At what biaxial strain in the (001) plane does the density of Zr4Co7Ge6 (Im-3m) reach 8.388 g/cm³ within 0.020 g/cm³? Runs with PBEsol in Quantum ESPRESSO settle this. Calculations are available only at -1.6, -0.8, 0, +0.8 and +1.6 %, so the answer must be chosen from these settings.

At 0 %, the starting point, the result is 8.554 g/cm³. It is known that stretching a crystal usually lowers its density. The present value is too high, so the search moves to +1.6 % and obtains 8.391 g/cm³. This agrees with the target of 8.388 g/cm³ within the tolerance, so the search ends after two runs.